Finding the pressure at which Ge2Sn4Te3Se3 (P2/m) reaches a target volume per atom

The question is at which pressure the volume per atom of Ge2Sn4Te3Se3 (P2/m) reaches 26.728 Å³, within 0.300 Å³. This can be answered with calculations using rVV10 in VASP 6.6.1. Of all the settings one might want, only 0, 2, 4 and 8 GPa can actually be computed.

At 0 GPa the result is 29.671 Å³. The value so far is too high. Since pressure lowers the volume per atom, the next setting to try is 4 GPa, which gives 27.545 Å³.

The result moved toward the target but did not reach it. A run further along, at 8 GPa, gives 25.971 Å³. The search ends without a match. Settings 4 GPa and 8 GPa are neighbours, and their results bracket 26.728 Å³, yet both fall outside the tolerance. Of the two, 8 GPa comes closest at 25.971 Å³. Interpolating linearly between them puts the target at roughly 6.1 GPa.